Which strain along [100] under uniaxial stress brings the volume per atom of AlGaPN (Pmm2) to 15.58 Å³, give or take 0.01 Å³? Runs with PBE in VASP settle it. The available runs cover -1, -0.5, 0, +0.5 and +1 % and nothing in between.

At 0 %, the first calculation yields 15.51 Å³.

So far the result is too low, and stretching a crystal usually gives it more volume. That points the search toward +0.5 %, where the value becomes 15.55 Å³.

A linear estimate from the last two results points to about +0.87 %. We run the nearest available setting, +1 %, and get 15.58 Å³.

The value meets the target of 15.58 Å³ within the tolerance. The search is complete after three runs.